Target: a volume per atom of 27.730 Å³ for Na2Se (antifluorite), within 0.060 Å³. Setting varied: biaxial strain in the (001) plane. Each run is calculated with PBE in VASP. Calculations can be performed at 0, +1, +2 and +3 % only.

Starting at 0 %, the run returns 26.637 Å³. The result is too low, and because stretching a crystal usually gives it more volume, the search moves to +1 %. This run gives 27.002 Å³. The last two runs define a straight line that meets the target at about +3.0 %. The nearest possible setting, +3 %, yields 27.753 Å³. That lies within the tolerance, which ends the search.